## Finding the share of Cl replaced by Br that gives Cs3P2Cl9 (P-3m1) the wanted band gap

This page tracks a search: what share of Cl replaced by Br brings the band gap of Cs3P2Cl9 (P-3m1) to 1.673 eV, to within 0.020 eV? The calculations use PBEsol+D3(BJ) in GPAW 26.7.0. A relaxation with r2SCAN provides the crystal structures for these calculations. Only 0, 11.1, 44.4, 77.8 and 100 % are available as settings for the runs.

The first run, at 0 %, gives 2.100 eV.

We begin at the edge of the range and get a value that is too high. This leaves one direction open, so we continue with 11.1 % and obtain 2.043 eV.

The linear estimate from the last two runs points to about 83 %, so we run the nearest setting, 77.8 %, and get 1.771 eV.

We keep going the same way and try 100 %, which gives 1.667 eV.

The result falls within the tolerance, and we stop after four runs.

Interpolating between the runs, exactly 1.673 eV lies at about 98.7 %.

All runs from this page appear in the following table in the order in which they were made.

```
share replaced (%)  band gap (eV)
0                           2.100
11.1                        2.043
77.8                        1.771
100                         1.667
```